**Screening of crystals that contain arsenic for a target lattice thermal conductivity at 300 K**

Target: a lattice thermal conductivity at 300 K of 23.1 W/(m K), within 2.0 W/(m K). Candidates: 14 crystals that contain arsenic. Method: PBEsol in GPAW 26.7.0, one candidate per run. Values of transverse speed of sound for each candidate, from earlier calculations, are listed below.

<table>
<tr><th>candidate</th><th>transverse speed of sound (km/s)</th></tr>
<tr><td>Al2InAs3 (I-4m2)</td><td>2.8</td></tr>
<tr><td>AlInAsP (P3m1)</td><td>2.8</td></tr>
<tr><td>Al3As2P (P3m1)</td><td>3.5</td></tr>
<tr><td>FeAs2 (Pnnm)</td><td>4.0</td></tr>
<tr><td>Al2AsP (P3m1)</td><td>3.6</td></tr>
<tr><td>Sr2AsBr (R-3m)</td><td>2.1</td></tr>
<tr><td>AlGa2As3 (I-4m2)</td><td>2.9</td></tr>
<tr><td>Al3InAs4 (P-43m)</td><td>2.9</td></tr>
<tr><td>Al3As2P (I-4m2)</td><td>3.5</td></tr>
<tr><td>Al2GaAs3 (I-4m2)</td><td>3.1</td></tr>
<tr><td>Si2As2O (Cmc2_1)</td><td>2.8</td></tr>
<tr><td>Ca3AsCl3 (Pm-3m)</td><td>3.2</td></tr>
<tr><td>Al4SbAs3 (I-42m)</td><td>3.1</td></tr>
<tr><td>AlGaBAs3 (P3m1)</td><td>3.3</td></tr>
</table>

Earlier results for crystals that contain arsenic show that those with a higher transverse speed of sound mostly have a higher lattice thermal conductivity at 300 K. This guides the choice of candidates.

First run: Ca3AsCl3, with a lattice thermal conductivity at 300 K of 3.7 W/(m K). The result falls short of the target. The next candidate has a higher transverse speed of sound: FeAs2 (4.0 km/s), which gives 38.6 W/(m K). A straight line through the last two results puts the target at a transverse speed of sound of about 3.6 km/s. Of the remaining candidates, Al2AsP comes nearest (3.6 km/s), and it gives 46.1 W/(m K). The result for Al2AsP does not follow the trend in transverse speed of sound. The search is continued with this in mind. Since the value is above the target, AlGaBAs3 is chosen next for its lower transverse speed of sound of 3.3 km/s. It yields 23.4 W/(m K). This is the required crystal. The search is complete after four runs.